At which strain along [001] under uniaxial stress would the mean nearest-neighbour distance of SiGe3 (P-4m2) come to 2.445 Å, within 0.001 Å? We answered this with SevenNet-l3i5 runs in SevenNet. Runs were possible only at 0, +1.5, +3 and +4.5 %.

The search began at 0 %, with a result of 2.441 Å.

The result so far was too low. It is known that stretching a crystal usually moves its atoms apart, so +1.5 % was chosen next and gave 2.445 Å.

This was within the tolerance, and the search ended after two runs.